# Target volume per atom of WMoO6 (P4mm): scan over biaxial strain in the (001) plane

The task was to find the biaxial strain in the (001) plane at which the volume per atom of WMoO6 (P4mm) reached 14.08 Å³, within 0.02 Å³. This was answered with calculations using PET-OMAD-S in UPET. Runs were limited to -1, 0, +1 and +2 %, and the answer was sought among these settings only.

A first run was made at +2 %. It gave 14.26 Å³. So far the value had been too high. It is established that stretching a crystal usually gives it more volume, so 0 % was chosen for the next run, and it gave 13.94 Å³.

The last two runs, joined by a straight line, pointed to about +0.9 %. The next run was therefore made at +1 %, the nearest available setting, and gave 14.09 Å³. The value fell within the tolerance around the target of 14.08 Å³, which ended the search.